### A search over the biaxial strain in the (001) plane for a given density of TaNb7C4N4 (C2)

For TaNb7C4N4 (C2), the question was which biaxial strain in the (001) plane would bring the density to 8.61 g/cm³, within 0.01 g/cm³. Runs with PBEsol in VASP were made to settle it. Calculations were limited to the settings 0, +0.8, +1.6 and +2.4 %.

We began at 0 % and obtained 8.87 g/cm³.

At this stage the value was too high. It is known that stretching a crystal usually lowers its density. The search therefore continued with +1.6 %, and the result was 8.70 g/cm³.

Drawing a straight line through the last two results, we estimated the target at about +2.45 %. We ran at +2.4 %, the nearest available setting, and obtained 8.61 g/cm³.

The value was within the tolerance of the target, which ended the search.